The aim is to find the strain along [001] under uniaxial stress at which MgZnO2 (P4mm) has a minimum direct gap of 2.96 eV, to within 0.01 eV. Calculations were carried out with PBEsol in VASP. Results can be obtained at -1.5, -0.75, 0, +0.75 and +1.5 %, but not at intermediate or further settings.

The search begins at 0 %, where the result is 2.87 eV. This is below the target. Since a single run does not show which direction to take, a second run is made at +1.5 %, giving 2.79 eV. A linear estimate from the last two results places the target near -1.69 %, so the next run is made at -1.5 %, yielding 2.96 eV. This result is close enough to the target, within the stated tolerance, and the search ends at this point.